A crystal with a chosen band gap among crystals that contain gallium

You wanted to know which of the 15 crystals that contain gallium has a band gap of 2.05 eV, within 0.08 eV. Since the band gap has to be calculated for one candidate at a time, I ran them one after another with rVV10 in VASP. For the structures, I took the ones previously relaxed with r2SCAN. The table below lists the mean atomic mass of each candidate, which was already known.

| candidate | mean atomic mass (u) |
|---|---|
| Ga4Sb3As (P3m1) | 89.89 |
| Ga3AlAs4 (Amm2) | 66.98 |
| Al2GaIn2Sb5 (R3m) | 96.21 |
| Al2GaIn2N5 (R3m) | 42.34 |
| GaInCuO4 (R3m) | 44.58 |
| Ga4AsP3 (P3m1) | 55.84 |
| Ga2InAg3S6 (C2/m) | 64.19 |
| InGaZnO4 (R3m) | 44.85 |
| BaGaSn4 (P3m1) | 113.65 |
| AlGa3P4 (Amm2) | 45.01 |
| Ga3AsP2O12 (C2) | 29.89 |
| BaGa3Sn2 (P-3m1) | 97.32 |
| Zr10AlGaSn6 (P-31m) | 95.62 |
| MgGaInO4 (R3m) | 38.98 |
| AlGa2Sb3 (Imm2) | 88.62 |

The choice was guided by earlier results for crystals that contain gallium, where those with a higher mean atomic mass mostly have a smaller band gap. The first candidate was GaInCuO4, with a band gap of 0.00 eV. Since the result was below the target, I moved to Ga3AsP2O12, with a lower mean atomic mass of 29.89 u, and got 3.77 eV. From a straight line through the last two results I estimated a mean atomic mass of about 36.59 u, and MgGaInO4, at 38.98 u, was the closest one still untried. Its result was 2.06 eV. This is therefore the crystal the search was meant to find, reached after three runs.